# Matching a wanted ionisation energy within films with (11-20) faces

We search 14 films with (11-20) faces for an ionisation energy of 5.77 eV, within 0.07 eV, calculating one candidate after another with rSCAN in VASP. The crystal structures were relaxed beforehand with r2SCAN, a different method from the one used here. The table shows the band gap of every candidate, taken from earlier calculations.

| candidate | crystal structure | film | band gap (eV) |
|---|---|---|---|
| SnPb4Te5(11-20) | R-3m | 9.1 Å | 1.0 |
| B2PN(11-20) | R3m | 8.6 Å | 0.6 |
| NaBiS2(11-20) | R-3m | 4.1 Å | 2.6 |
| HgCdTe2(11-20) | P3m1 | 11.5 Å | 1.2 |
| NaSbO3(11-20) | R-3 | 10.7 Å | 2.7 |
| Zn2BeS3(11-20) | P3m1 | 7.3 Å | 3.5 |
| AlGaInAs3(11-20) | P3m1 | 8.2 Å | 1.4 |
| SnPb4TeS4(11-20) | R3m | 4.2 Å | 1.5 |
| InAlSb2(11-20) | P3m1 | 4.5 Å | 1.7 |
| ZrSiC2(11-20) | R3m | 9.9 Å | 0.9 |
| Al4GaSb2As3(11-20) | R3m | 8.3 Å | 1.2 |
| NaYS2(11-20) | R-3m | 5.9 Å | 2.0 |
| GaAlN2(11-20) | P3m1 | 7.9 Å | 2.5 |
| GaInP2(11-20) | R3m | 4.0 Å | 2.2 |

Earlier results for films with (11-20) faces show that those with a larger band gap mostly have a higher ionisation energy. We use this to choose the next candidate.

1. First up is Zn2BeS3(11-20), which gives 6.54 eV.
2. Too high. We move to a smaller band gap and take NaSbO3(11-20), with 2.7 eV, which gives 7.40 eV.
3. That run for NaSbO3(11-20) moved away from the target. Band gap does not settle it by itself, and we carry on. Since that is too high, we choose HgCdTe2(11-20), with a smaller band gap of 1.2 eV, and obtain 5.43 eV.
4. A straight line through the last two results puts the target at a band gap of about 1.5 eV. The nearest remaining candidate is SnPb4TeS4(11-20), at 1.5 eV, and it gives 4.73 eV.
5. The result for SnPb4TeS4(11-20) moved away from the target, against the rule of thumb, so band gap is not all that counts. We continue. Since that is too low, we choose GaAlN2(11-20), with a larger band gap of 2.5 eV, and obtain 5.93 eV.
6. From the last two results, a straight line gives a band gap of about 2.4 eV. Closest among the rest is GaInP2(11-20) at 2.2 eV, which gives 5.81 eV.

The search stops with this crystal, since it is the one we were looking for.